### Finding the biaxial strain in the (001) plane at which AlCoNi (half-Heusler) reaches a chosen mean nearest-neighbour distance

The task is to find the biaxial strain in the (001) plane at which AlCoNi (half-Heusler) has a mean nearest-neighbour distance of 2.368 Å, to within 0.001 Å, using calculations with PBE in VASP. You are limited to the settings -2.25, -1.5, -0.75 and 0 %, and no runs can be made at values in between.

The first calculation, at 0 %, yields 2.376 Å. Our current result is too high, and we know that stretching a crystal usually moves its atoms apart. This tells us which side of the range to search, and the next run, with -1.5 %, gives 2.370 Å.

The linear estimate based on the last two runs is about -2.00 %. Since -2.25 % is the nearest setting we have, we run there and find 2.368 Å. Since the value now falls within the tolerance, no further runs are needed, and the search finishes after three runs.